The goal is a crystal with a shear modulus of 164.0 GPa, within 5.0 GPa, from a pool of 12 crystals of space group Pmm2 that contain nitrogen. Calculations with PET-OMat-S, run in UPET, check the candidates one by one. Earlier calculations give the volume per atom of each candidate, as listed below.

\begin{tabular}{lr}
\hline
candidate & volume per atom (Å³) \\
\hline
Ta3NbN4 & 11.00 \\
Zr2HfVN4 & 11.34 \\
TaNb3As2N2 & 14.41 \\
TaNbCN & 11.33 \\
NbVCN & 10.18 \\
W3Mo5N8 & 10.15 \\
VCrN2 & 8.29 \\
Hf3V5N8 & 9.79 \\
AlGaPN & 15.49 \\
Hf3Ta5N8 & 11.05 \\
VMoN2 & 9.42 \\
YSc3In2N6 & 12.58 \\
\hline
\end{tabular}

A pattern from earlier results for crystals of space group Pmm2 that contain nitrogen helps here: those whose volume per atom is larger mostly have a shear modulus that is lower.

Calculated first, Ta3NbN4 yields a shear modulus of 218.5 GPa.

Since the result is too high, the search turns to YSc3In2N6, whose volume per atom is larger at 12.58 Å³. Its result is 104.6 GPa.

A straight line through the last two results puts the target at a volume per atom of about 11.76 Å³. Of the crystals left, Zr2HfVN4 comes nearest, at 11.34 Å³, and gives 119.1 GPa.

The result lies below the target. We move to a crystal with a smaller volume per atom, Hf3Ta5N8 (11.05 Å³), and get 163.8 GPa.

That matches the target of 164.0 GPa within the tolerance, so the search ends with this crystal.